The strain along [1-100] under uniaxial stress at which CdSe (wurtzite) attains a given mean nearest-neighbour distance

The question is at which strain along [1-100] under uniaxial stress the mean nearest-neighbour distance of CdSe (wurtzite) reaches 2.6644 Å, within 0.0009 Å. Calculations with HSE06 in the unnamed plane-wave code answer it. No settings other than -2.4, -1.2, 0, +1.2 and +2.4 % were accessible to the calculations.

The search starts at 0 %, which gives 2.6594 Å. The result is too low, and because stretching a crystal usually moves its atoms apart, the search moves to +1.2 %, where the value is 2.6618 Å. By a linear estimate from the last two runs, the target lies at about +2.5 %. The nearest setting, +2.4 %, yields 2.6646 Å. With this value inside the tolerance, no further runs are needed.